Which of the crystals that contain gallium meets a target mean nearest-neighbour distance

Which of 13 crystals that contain gallium has a mean nearest-neighbour distance of 2.055 Å, within 0.030 Å? The mean nearest-neighbour distance is calculated with r2SCAN in VASP 6.6.1, one candidate at a time.

Each candidate's mean atomic mass is already available. Here they are.

| candidate | structure | mean atomic mass (u) |
|---|---|---|
| Ga4PN3 | P-43m | 43.99 |
| Al2GaInSe6 | P-3m1 | 71.23 |
| GaCuS2 | P-4m2 | 49.35 |
| AgGaS2 | Pmn2_1 | 60.43 |
| MgGaInO4 | R3m | 38.98 |
| Ga3AsP2 | Imm2 | 57.67 |
| AlGaBiAs | I2_12_12_1 | 95.15 |
| Y3GaN4 | P3m1 | 49.06 |
| MnGaPt2 | Heusler | 128.71 |
| ZnGa2GeO6 | P4/mmm | 37.34 |
| Ga5AsP3N | R3m | 53.05 |
| Mg2GaAgSe2S2 | Pmn2_1 | 56.03 |
| AlGa2Sb3 | Cc | 88.62 |

Previous results for crystals that contain gallium point to a simple pattern. Where the mean atomic mass is higher, the mean nearest-neighbour distance is mostly larger as well, and the search follows that.

Candidate one is Mg2GaAgSe2S2, and it gives 2.386 Å. Above target. Next is MgGaInO4, chosen for its lower mean atomic mass (38.98 u), and it gives 1.986 Å. Using a linear estimate, a mean atomic mass of about 41.92 u should hit the target. The best match left is Ga4PN3, with 43.99 u, and its result is 2.036 Å. That matches 2.055 Å closely enough, so this crystal is the one.